The goal is the biaxial strain in the (0001) plane that brings the band gap of MgCdSn2O6 (R3) to 1.913 eV, within 0.020 eV. We calculate with PBE in SIESTA. The calculations start from structures already relaxed with PBEsol. The data set contains runs at -2, -1, 0, +1 and +2 % only.

Starting at 0 %, the calculation gives 1.722 eV. Too low, but one run leaves the direction unknown. We therefore run at +2 %, which yields 1.480 eV. A straight line through the last two runs reaches the target at about −1.6 %. The nearest available setting is −2 %, which gives 1.903 eV. This value falls within the tolerance of the target, so the search ends here after three runs.